Target: a surface energy of 1.26 J/m² within 0.08 J/m². Candidates: 9 films with (11-20) faces. Calculations: PBEsol, GPAW, one at a time. Earlier calculations give the following values of mean nearest-neighbour distance for the candidates.

| candidate | crystal structure | film | mean nearest-neighbour distance (Å) |
|---|---|---|---|
| Ge3Sn2C(11-20) | P3m1 | 3.9 Å | 2.24 |
| AlAg(11-20) | R-3m | 8.8 Å | 2.72 |
| WSiC2(11-20) | R3m | 7.7 Å | 1.89 |
| Ga2BiAs(11-20) | R3m | 8.5 Å | 2.53 |
| AlTlSeS(11-20) | R3m | 7.3 Å | 2.52 |
| InAgSe2(11-20) | P3m1 | 8.6 Å | 2.55 |
| AlInSbP(11-20) | P3m1 | 4.2 Å | 2.43 |
| MgS2(11-20) | R-3m | 9.8 Å | 2.23 |
| TaP(11-20) | WC type | 11.5 Å | 2.49 |

The choice is guided by earlier results for films with (11-20) faces, in which those with a larger mean nearest-neighbour distance mostly have a lower surface energy.

1. Starting with AlTlSeS(11-20), the surface energy comes out as 0.22 J/m².
2. The result falls short of the target. Next: MgS2(11-20), whose mean nearest-neighbour distance is smaller (2.23 Å). Result: 0.65 J/m².
3. Since the last result is too low, the next candidate has a smaller mean nearest-neighbour distance: WSiC2(11-20), at 1.89 Å, giving 2.18 J/m².

The search stops here with no crystal found for the target of 1.26 J/m². By the rule of the search and the results so far, the mean nearest-neighbour distance must lie between 1.89 Å and 2.23 Å, but every untried candidate lies outside this range. The closest result was that of MgS2(11-20), 0.65 J/m². Total: three runs.